We seek the number of layers at which HfS2 (CdI2 type) has an electron affinity of 4.881 eV, to within 0.006 eV. The answer comes from HSE06@PBE calculations run in GPAW. Before these calculations, all structures had been relaxed with PBE+D3(BJ). No settings other than 1, 2, 3 and 5 layers can be run.

The search begins at 1 layer, which yields 4.763 eV. The opening run, at an outermost setting, returned a value below the target. All remaining candidates lie on one side of it. The search continues with 3 layers, which gives 4.858 eV.

The direction was correct, but the step was too short. The search continues at 5 layers, which yields 4.882 eV. This meets the target of 4.881 eV within the tolerance. Three runs were needed in total.